## LiGaO2 (Pna2_1): solving for the share of Ga replaced by Al at a wanted mean nearest-neighbour distance

Target: mean nearest-neighbour distance of LiGaO2 (Pna2_1) equal to 1.8390 Å within 0.0020 Å, varying share of Ga replaced by Al. Method SevenNet-l3i5, code SevenNet. The setting can only take the values 0, 25, 50, 75 and 100 %.

At 0 % the result is 1.9013 Å.

Too high at the extreme setting means the remaining settings are all on one side. The next run uses 50 % and returns 1.8479 Å.

That step went the right way but not far enough, so next is 75 %: 1.8404 Å.

This meets the target within the tolerance. Total: three runs.